**Memo: biaxial strain in the (0001) plane needed to reach a target density for Si (R-3)**

Question: at which biaxial strain in the (0001) plane does the density of Si (R-3) reach 2.587 g/cm³, within 0.007 g/cm³? Calculations with PBEsol in SIESTA 5.4.2 are used to answer it. Only the following settings can be checked: -2, -1, 0, +1 and +2 %.

The first run, at +2 %, gives 2.514 g/cm³.
At this stage the value is too low. Given that stretching a crystal usually lowers its density, +1 % is the setting to try. It returns 2.550 g/cm³.
The next setting comes from a straight line through the last two runs, which hits the target at roughly 0.0 %. Nearest available is 0 %, with 2.587 g/cm³.
This lies within tolerance of the target of 2.587 g/cm³, and the search ends after three runs.